This search sought the biaxial strain in the (001) plane giving MnCd3Te4 (Pmm2) a mean nearest-neighbour distance of 2.7572 Å, within 0.0010 Å. All runs used PBEsol with the unnamed plane-wave code. Runs were possible only at 0, +1.5, +3 and +4.5 %.

The first run, at +4.5 %, gave 2.7663 Å. It is known that stretching a crystal usually moves its atoms apart. Because the current value was too high, +1.5 % was chosen next. It gave 2.7487 Å. A straight line through the last two runs reached the target at about +2.9 %. The nearest available setting, +3 %, gave 2.7575 Å. That met the target of 2.7572 Å within the tolerance, which closed the search.